Strain along [001] under uniaxial stress required for a target band gap in ZrHf3O8 (I-42m)

The strain along [001] under uniaxial stress at which ZrHf3O8 (I-42m) has a band gap of 4.16 eV (tolerance 0.01 eV) is determined from a series of PBEsol calculations with ABINIT. Calculations are available only at -2, -1, 0, +1 and +2 %.

An initial calculation at +2 % gives 4.46 eV.

The value from the first run, taken at the outermost setting, was too high. This left one side of the range open, and 0 % was tried next, with the result 4.40 eV.

Right direction, insufficient step. Continuing to -1 % gives 4.29 eV.

The straight line through the previous two results meets the target at roughly -2.2 %, so the next run is at -2 %, the closest setting available. It gives 4.16 eV.

This meets the target: at -2 %, the value is 4.16 eV. The search took four runs.